I look among 10 point defects in crystals that contain arsenic for one with a change in volume per atom of 0.69 %, to within 0.09 %. Each candidate is calculated in turn with PBE in GPAW. For each candidate the distance to the site's neighbours is already known from earlier calculations, as follows.

```
candidate    crystal structure                                                             defect  mean distance to neighbours (Å)
Na2Re2AsP                 P4mm  Te-doped, +3% biaxial strain in the (001) plane, cell of 24 atoms                             2.69
ZnGeAs2                  I-42d                                         Cd-doped, cell of 32 atoms                             2.61
AlNi2As                 Pmn2_1                    25% Zn, −0.8% biaxial strain in the (001) plane                             2.57
Ga2In4SbAs5               P3m1                                                             20% Si                             2.57
Al5AsP4                    I-4                                         Te-doped, cell of 40 atoms                             2.70
In2AsP                    P3m1                                                           11.1% Ge                             2.62
Ga2In2SbAs3               Amm2                                                             25% Pb                             2.82
Al2BAs3                   P3m1                                         Si-doped, cell of 24 atoms                             2.01
Al3Sb2As                  P3m1                                         Ge-doped, cell of 24 atoms                             2.68
GaInSbAs                  Pmm2                                                           12.5% Ge                             2.64
```

My choice follows earlier results for point defects in crystals that contain arsenic, in which a larger distance to the site's neighbours mostly came with a larger change in volume per atom. I start with AlNi2As with 25% Zn: 0.26 %. Too low, so next a crystal with a larger distance to the site's neighbours: GaInSbAs with 12.5% Ge, at 2.64 Å. It gives 0.74 %. It matches 0.69 % within the tolerance, so this is the crystal I wanted.